## Cu3Se2 (P-42_1m): biaxial strain in the (001) plane required for a given density

For Cu3Se2 (P-42_1m), which biaxial strain in the (001) plane gives a density of 6.51 g/cm³ within 0.01 g/cm³? Calculations with PET-OMat-S in UPET decide. Only the settings 0, +0.75, +1.5 and +2.25 % are available for calculation.

Run 1 (0 %): 6.55 g/cm³. The value so far is too high. Since stretching a crystal usually lowers its density, the next setting is +0.75 %, on the side this indicates. It gives 6.51 g/cm³. This is close enough to the target, and the search ends here after two runs.